The task in this exercise is to find the biaxial strain in the (0001) plane that brings the volume per atom of WMoSe3S (P3m1) to 18.7 Å³, to within 0.1 Å³, using GFN1-xTB as implemented in tblite. Calculations are available only at the following settings: -2.25, -1.5, -0.75 and 0 %.

At -1.5 %, the first result is 18.3 Å³. Recall that stretching a crystal usually gives it more volume. The value so far being too low, the next run takes -0.75 %, and the result is 18.5 Å³. Drawing a straight line through the last two points gives an estimate of about 0.00 %. We run the nearest setting, 0 %, and get 18.8 Å³. That value lies close enough to the target of 18.7 Å³, and the search stops after three runs.